Using r2SCAN+rVV10 in VASP, we search for the number of layers at which the ionisation energy of GeSe (Pnma) equals 4.60 eV within 0.01 eV. The atomic positions and cell shapes were relaxed with rev-vdW-DF2 first. You can only run the calculation at the following settings: 1, 2, 3 and 4 layers.

The calculation at 4 layers comes out at 4.73 eV. With 2 layers, the next run gives 4.70 eV. This is the only direction left, because the first run used the last setting at one end of the range and its value was too high. The last step went the right way but not far enough, so we go on to 1 layer. It gives 4.60 eV. That meets the target of 4.60 eV within the tolerance, and the search ends.